The gap between filled and empty levels of Bi2SeO2 (I4/mmm) depends on the share of Bi replaced by Ru. Which share of Bi replaced by Ru gives 0.267 eV, within 0.020 eV? GAM calculations in VASP 6.6.1 are used to find out. The calculations use structures relaxed beforehand with r2SCAN. Runs are available only at 0, 3.85, 6.25 and 10 %.

Run 1 at 0 % gives 0.423 eV. The first run used the setting at the end of the range, and its value was too high. Only settings on one side remain. The next run uses 6.25 % and gives 0.077 eV.

A linear estimate from the last two runs puts the target at about 2.8 %. The next run is at 3.85 %, the nearest setting. Result: 0.259 eV. That is close enough to 0.267 eV. Search done after three runs.